The task is to find, among 14 crystals of three elements, a crystal with an elastic constant C33 of 113 GPa within 8 GPa. We calculate one candidate after another with MACE-MPA-0, using MACE.

The following table shows the mean nearest-neighbour distance of the candidates, which earlier calculations provide.

```
candidate  structure  mean nearest-neighbour distance (Å)
LiYO2       P6_3/mmc                                 1.93
MgZn2Se3       P-3m1                                 2.69
Zn3TeO6           R3                                 1.99
TaSi3Ge4       P-4m2                                 2.42
SiGe2Sn3        P3m1                                 2.62
BaSrH4        P4/mmm                                 2.60
BaPbP          P-6m2                                 3.10
Co3Cu2Ru        P3m1                                 2.51
MgZnSe2       P6_3mc                                 2.52
SrNb3C6          R3m                                 1.75
MnAl2Mo3        P4mm                                 2.61
NaInO         P4/mmm                                 2.26
LiTiO3          P4mm                                 1.92
SrCaCl4         R-3m                                 2.94
```

To choose the next candidate, I rely on earlier results for crystals of three elements: those with a larger mean nearest-neighbour distance mostly have a lower elastic constant C33.

The first candidate is BaPbP, and its elastic constant C33 is 62 GPa. Since the last value is too low, the next candidate is SrCaCl4, with a smaller mean nearest-neighbour distance of 2.94 Å. We obtain 47 GPa. With SrCaCl4, the result moves the wrong way, contrary to the rule of thumb. This shows that more than the mean nearest-neighbour distance matters, so we keep searching. Because the result is too low, we move to a smaller mean nearest-neighbour distance and choose MnAl2Mo3 (2.61 Å). Its result is 232 GPa. Drawing a straight line through the last two points, we find the target at a mean nearest-neighbour distance of roughly 2.82 Å. We choose MgZn2Se3, whose mean nearest-neighbour distance of 2.69 Å lies closest, and obtain 120 GPa. The search stops here, after four runs, because this crystal meets the target closely enough.